The goal is a band gap of 0.86 eV, within 0.10 eV, and the candidates are 11 crystals that contain zinc. Calculations with PBEsol in CP2K are done for one candidate at a time. The structures used here come from an earlier relaxation with r2SCAN.

The known mean atomic mass of all candidates is listed below.

| candidate | structure | mean atomic mass (u) |
|---|---|---|
| CaZn2P2 | P-3m1 | 46.56 |
| ZnCd2Hg3Te3S3 | Cm | 114.25 |
| ZnO | P6_3mc | 40.69 |
| BaZnF4 | Cmc2_1 | 46.45 |
| ZnCdSi4O10 | Amm2 | 28.13 |
| Zn2SiSnO6 | P2_1/c | 37.35 |
| Zn2CdS3 | Cmc2_1 | 56.56 |
| YZn2 | P6_3/mmc | 73.22 |
| Zn2CdO3 | I4/mmm | 48.53 |
| NaZnAs | P4/nmm | 54.43 |
| ZnIn2GeO6 | P-6m2 | 46.36 |

In earlier results for crystals that contain zinc, the mean atomic mass and the band gap mostly move in opposite directions, so that a higher mean atomic mass tends to mean a smaller band gap. The candidates are picked with this in mind.

Starting with BaZnF4, the calculated band gap is 4.40 eV. Since the value is too high, the next choice is ZnCd2Hg3Te3S3, with a higher mean atomic mass of 114.25 u. The result is 0.00 eV. That is too low. A candidate with a lower mean atomic mass is needed, so Zn2CdS3 (56.56 u) comes next and gives 1.56 eV. From the last two results, a straight line reaches the target at a mean atomic mass of roughly 82.45 u. The remaining candidate closest to this is YZn2, at 73.22 u, and it gives 0.00 eV. After four runs, the search ends without a match. The results so far, together with the rule that guided the search, place the wanted crystal at a mean atomic mass between 56.56 u and 73.22 u. None of the remaining candidates falls in that range. The closest result was that of Zn2CdS3, at 1.56 eV.